### Search among crystals of four elements for a given longitudinal speed of sound

The question is which of 12 crystals of four elements reaches a longitudinal speed of sound of 5.521 km/s to within 0.100 km/s. Candidates are calculated one after another with PBE in the unnamed plane-wave code. The table below lists the mean nearest-neighbour distance of each candidate, taken from earlier calculations.

```
candidate           mean nearest-neighbour distance (Å)
Cd6TeSeS4 (C222)                                   2.61
La2NiSnO6 (P2_1/c)                                 2.16
AlGaAsN (Pmm2)                                     2.11
ZnAlTlO4 (R3m)                                     1.98
InBPN (P3m1)                                       1.83
MgHgTeSe (R3m)                                     2.72
HfAl2SnO6 (P4/mmm)                                 2.00
Sr3MgNb2O9 (P-3m1)                                 2.14
CrAlCdS4 (Imma)                                    2.44
Ge3SnTe2Se2 (Pm)                                   2.76
K2NaAlP2 (Ibam)                                    2.80
In4SiGe3O14 (R-3m)                                 1.94
```

For crystals of four elements, previous results show that the longitudinal speed of sound is mostly lower where the mean nearest-neighbour distance is larger. The next candidate is chosen with this in mind.

The search starts with Ge3SnTe2Se2, which gives 3.180 km/s. This is too low, so a crystal with a smaller mean nearest-neighbour distance is taken next: La2NiSnO6, with 2.16 Å. It gives 5.582 km/s. This is the crystal that was sought, and the search ends.